Here I determine, with PBEsol calculations in the unnamed code, the pressure at which BiB (zinc blende) has a density of 9.18 g/cm³ within 0.06 g/cm³. Only the settings -1, 0, 3 and 30 GPa can be calculated here.

Starting at 3 GPa, I get 9.30 g/cm³.

The value so far is too high. Since pressure raises the density, I moved to 0 GPa, which gave 8.99 g/cm³. Between 0 GPa and 3 GPa there is no further setting to try, and the target of 9.18 g/cm³ lies between their results. Neither result is within the tolerance, so I report the closer one, 3 GPa, with 9.30 g/cm³. Linear interpolation suggests the target would be reached at about 1.8 GPa.